Which pressure gives BaZrO3 (cubic perovskite) the lattice parameter a we want

So for BaZrO3 (cubic perovskite), we're looking for the pressure where the lattice parameter a comes out at 4.141 Å, within 0.002 Å. The runs are LDA, done in Quantum ESPRESSO. We can't pick any setting we like. We can run at 0, 1.5, 3 and 4.5 GPa, and only there.

We start at 0 GPa. That gives 4.154 Å. So far the value is too high. We know that pressure usually shortens the lattice parameters. So the next setting is 1.5 GPa. It gives 4.142 Å. That is close enough to 4.141 Å. The search is done after two runs.